The task is to locate the biaxial strain in its plane for which the electron affinity of ZrHf2Se4S2 (single layer) equals 5.205 eV, with a tolerance of 0.005 eV. All runs use PBEsol in GPAW. The calculations start from structures previously relaxed with PBE. Calculations are available only at -2, -1, 0, +1 and +2 %, so the question can be answered only for these settings.

The first run, at 0 %, gives 5.216 eV. Too high a value after one run leaves the direction open, so +1 % is tried next and gives 5.189 eV. The target 5.205 eV falls between the results for 0 % and +1 %, which are adjacent settings. Both miss the tolerance. Closest: 0 %, at 5.216 eV. A straight line between the two results crosses the target near +0.4 %.